The question is which of 10 crystals of space group P-4 has a band gap of 3.903 eV, within 0.100 eV. I answer it by calculating the candidates one after another with PBEsol in VASP 6.6.1.

Before choosing, I collected the mean nearest-neighbour distance of each candidate from earlier calculations, as shown in the following table.

\begin{tabular}{lr}
\hline
candidate & mean nearest-neighbour distance (Å) \\
\hline
Ti3SnSe8 & 2.403 \\
ZnSnSbAs & 2.567 \\
Si3SnO8 & 1.654 \\
CdPbAsP & 2.598 \\
Ti3SnTe8 & 2.714 \\
Sr3CaTi2Pb2O12 & 2.087 \\
Na6AsPSe8 & 2.541 \\
Na3LiGa4S8 & 2.375 \\
Ti3SnO8 & 1.813 \\
Ti3SnS8 & 2.273 \\
\hline
\end{tabular}

For crystals of space group P-4, the band gap is mostly smaller where the mean nearest-neighbour distance is larger, according to earlier results. This guided my choice.

Starting with Na6AsPSe8, I get 0.588 eV for the band gap. The value is too low. So the next pick is Ti3SnO8, whose mean nearest-neighbour distance is smaller, at 1.813 Å. It gives 3.597 eV. A straight line through the last two results puts the target at a mean nearest-neighbour distance of about 1.739 Å. Of the remaining candidates, Si3SnO8 comes nearest (1.654 Å), and it gives 3.870 eV. I therefore ended the search here, since this is the crystal I set out to find.